### Finding the pressure that gives NbAl4Mo (F222) a chosen lattice parameter a

The aim is to find the pressure at which NbAl4Mo (F222) has a lattice parameter a of 4.9618 Å, within 0.0060 Å. The runs use MACE-MPA-0 in MACE. Runs can be made at 0, 5, 10 and 15 GPa only.

The first run, at 0 GPa, gives 5.0105 Å. So far the value was too high. The search moved to 5 GPa because pressure usually shortens the lattice parameters. This run gave 4.9737 Å. The value moved toward the target but did not reach it. So 10 GPa is tried next. It gives 4.9414 Å. No available setting met the tolerance. The target of 4.9618 Å lies between the results for 5 GPa and 10 GPa, but neither is close enough. The closer result came from 5 GPa, with 4.9737 Å. A straight line between the two results reaches 4.9618 Å at about 6.8 GPa.